The question addressed here is at which biaxial strain in the (0001) plane the mean nearest-neighbour distance of SiGe (P-3m1) equals 2.4287 Å to within 0.0010 Å. Calculations with r2SCAN in GPAW are used to answer it. The available runs are restricted to the settings 0, +1, +2 and +3 %.

The search starts at 0 %, where the result is 2.4012 Å. As the current value is too low and stretching a crystal usually moves its atoms apart, the search moves to +2 %. The result there is 2.4229 Å. A linear estimate from the last two runs places the target near +2.5 %. The closest setting available, +3 %, yields 2.4285 Å. The result agrees with the target of 2.4287 Å within the tolerance, so no further run is needed.